I go through 9 crystals that contain arsenic one by one, calculating the estimated Vickers hardness with PET-OMat-S in UPET 0.3.1, until one is within 0.3 GPa of 5.8 GPa. I collect the bulk modulus of each candidate from earlier calculations in the table below.

```
candidate,bulk modulus (GPa)
AlB3As2P2 (R3m),107
Al3InSbAsP2 (Pmm2),63
GaAs (wurtzite),58
B4Sb2AsP (Pm),116
Al3In5Sb6AsP (Pm),44
AlGa2SbAs2 (Imm2),55
In4Sb2AsP (P-42m),43
Ga2InBAs4 (P3m1),64
Al4SbAs3 (P-43m),62
```

Among crystals that contain arsenic, a higher bulk modulus has mostly gone with a higher estimated Vickers hardness in earlier results, so I let the bulk modulus guide my choice. I begin with B4Sb2AsP and get 15.1 GPa. Since the value is too high, I pick AlGa2SbAs2, whose bulk modulus is lower at 55 GPa. Result: 5.1 GPa. The linear estimate from the last two results is a bulk modulus of roughly 59 GPa. The closest remaining candidate is GaAs, at 58 GPa. Result: 5.7 GPa. This crystal meets the target of 5.8 GPa, and the search is over.